Control of strain normal to the plane in ScInN2 (P3m1) by biaxial strain in the (0001) plane

Using Quantum ESPRESSO 7.5 at the PBEsol level, we search for the biaxial strain in the (0001) plane at which ScInN2 (P3m1) attains a strain normal to the plane of 1.782 %, to within 0.200 %. The search is restricted to the discrete settings -1.5, -0.75, +0.75 and +1.5 %.

The first calculation, at +0.75 %, gives -1.066 %. The present value is too low. Because a crystal that is stretched in a plane usually gets thinner across it, the appropriate next setting is -1.5 %, and this yields 1.891 %. Agreement with 1.782 % is thus achieved within the tolerance, concluding the search after two runs.